### Matching a set maximum zone-centre phonon frequency without LO shift within crystals of space group Fmm2

Target: a maximum zone-centre phonon frequency without LO shift of 594 cm⁻¹, give or take 20 cm⁻¹. Candidates: 11 crystals of space group Fmm2. Method: MACE-MPA-0 in MACE, one crystal per run.

Known volumes per atom of the candidates, from earlier calculations:

```
candidate    volume per atom (Å³)
Ga2In2Te3Se                  30.5
Si3CO8                       15.7
TaNbWSi6                     14.1
SiSnSe4                      33.9
Ta10Si3Ge3                   16.2
TaNb7N8                      10.9
Mn3CoB2                       8.6
CdRh2Pb3                     22.0
NbAl5AgW2                    15.9
Al3Cu2Ir                     14.0
Fe3CoB2                       8.9
```

In earlier results for crystals of space group Fmm2, volume per atom and maximum zone-centre phonon frequency without LO shift mostly move in opposite directions: a larger volume per atom, a lower maximum zone-centre phonon frequency without LO shift. That tells us where to look. The first crystal calculated is SiSnSe4. Result: 382 cm⁻¹. Too low, so we go to a smaller volume per atom: Ga2In2Te3Se (30.5 Å³), which gives 201 cm⁻¹. Ga2In2Te3Se moves us away from the target instead of toward it. The volume per atom alone does not settle it. We go on searching. Since that is too low, we pick a crystal with a smaller volume per atom, namely Ta10Si3Ge3 at 16.2 Å³. It gives 412 cm⁻¹. Below target. Next is TaNb7N8, with a smaller volume per atom of 10.9 Å³. Result: 597 cm⁻¹. That settles it. This crystal is the one looked for.